The target is a bulk modulus of 39.7 GPa, with a tolerance of 5.0 GPa. The candidates are 11 crystals of two elements. The bulk modulus comes from optB88-vdW calculations in VASP, one crystal at a time. Below is the volume per atom for every candidate. These values were calculated earlier.

\begin{tabular}{lr}
\hline
candidate & volume per atom (Å³) \\
\hline
GeTe (NiAs type) & 28.20 \\
InSb (zinc blende) & 36.20 \\
MgPb3 (Cu3Au type) & 29.26 \\
FeRh (CsCl type) & 13.50 \\
AlNi (P4/mmm) & 12.03 \\
InN (rock salt) & 13.00 \\
AlNi (CsCl type) & 12.04 \\
MgAg3 (Cu3Au type) & 17.70 \\
YSn3 (Cu3Au type) & 26.34 \\
HfC (zinc blende) & 15.97 \\
Fe3As (Cu3Au type) & 12.52 \\
\hline
\end{tabular}

Earlier results for crystals of two elements show that a larger volume per atom mostly goes with a lower bulk modulus. This guides the choice of candidates.

First candidate: AlNi (P4/mmm), with a bulk modulus of 158.9 GPa. Too high. GeTe is chosen next for its larger volume per atom of 28.20 Å³. The result is 47.4 GPa. By a straight line through the last two results, the target lies at a volume per atom of about 29.32 Å³. Among those not yet calculated, MgPb3 is closest, with 29.26 Å³. Its result is 40.5 GPa. The search ends with this crystal, after three runs. Its result is within the tolerance.